Screening crystals that contain nitrogen for a required effective electron mass

Among 11 crystals that contain nitrogen, we want the one whose effective electron mass lies within 0.01 mₑ of 0.45 mₑ. We calculate the effective electron mass for one candidate at a time with PBE, using Quantum ESPRESSO.

The minimum direct gaps of the candidates, known from earlier calculations, are as follows:

| candidate | minimum direct gap (eV) |
|---|---|
| SiGe5N8 (F-43m) | 1.9 |
| Y2GaInN4 (P-42m) | 0.5 |
| YAl2InN4 (P3m1) | 1.4 |
| SiGeN2O (Cc) | 3.7 |
| InAlN2 (Cm) | 1.1 |
| Y2Sc2GaN5 (R3m) | 1.2 |
| Sc7InN8 (C2/m) | 0.5 |
| Al5InN6 (P3m1) | 1.5 |
| HfNF (Pmn2_1) | 2.8 |
| AlGa2P2N (Imm2) | 0.4 |
| YAl3N4 (Pm-3m) | 1.4 |

Among crystals that contain nitrogen, a larger minimum direct gap has mostly gone with a larger effective electron mass in earlier results, and this guides which candidate to try next.

The first candidate is HfNF, and its effective electron mass comes out at 0.84 mₑ.

Since the value is too high, the next choice is Y2GaInN4, whose minimum direct gap of 0.5 eV is smaller. It yields 0.21 mₑ.

Since the value is too low, the next choice is SiGe5N8, whose minimum direct gap of 1.9 eV is larger. It yields 0.39 mₑ.

Result of the search: no match. The values computed so far, read against the search rule, place the required minimum direct gap between 1.9 eV and 2.8 eV. None of the candidates we have not yet tried lies in that range. The value for SiGe5N8, 0.39 mₑ, was the closest.